A mean nearest-neighbour distance of 2.4804 Å, within 0.0020 Å, is targeted for TiSi2 (Fddd) by varying the pressure. All runs were made in the unnamed plane-wave code with r2SCAN. It should be kept in mind that calculations are possible at 0, 3, 6 and 12 GPa and at no other settings.

The first run, at 0 GPa, gives 2.5281 Å. The value so far is too high. Since pressure usually brings the atoms closer together, the next run uses 3 GPa, which gives 2.5146 Å. From a straight line through the two most recent results, the target should be met near 10.6 GPa. The run was made at 12 GPa, the nearest possible setting, giving 2.4790 Å. With this, the tolerance is satisfied and the search was stopped.

For reference, the complete set of runs is given below, in the order in which they were performed.

| pressure (GPa) | mean nearest-neighbour distance (Å) |
|---|---|
| 0 | 2.5281 |
| 3 | 2.5146 |
| 12 | 2.4790 |